In4SbAs2P (R3m): dependence of the mean nearest-neighbour distance on biaxial strain in the (0001) plane

Target: a mean nearest-neighbour distance of 2.6208 Å (tolerance 0.0009 Å) for In4SbAs2P (R3m), adjusted through the biaxial strain in the (0001) plane. Method: LDA, CP2K. Calculations are available only at 0, +1, +2 and +3 %.

The first run, at 0 %, gives 2.6083 Å. The result is too low. The side of the next step is fixed by the fact that stretching a crystal usually moves its atoms apart, and the run at +1 % gave 2.6152 Å. From a straight line through the previous two runs, the target is expected at about +1.8 %. The next run was therefore made at +2 % and gives 2.6212 Å. This meets the target within the tolerance, so the search terminates.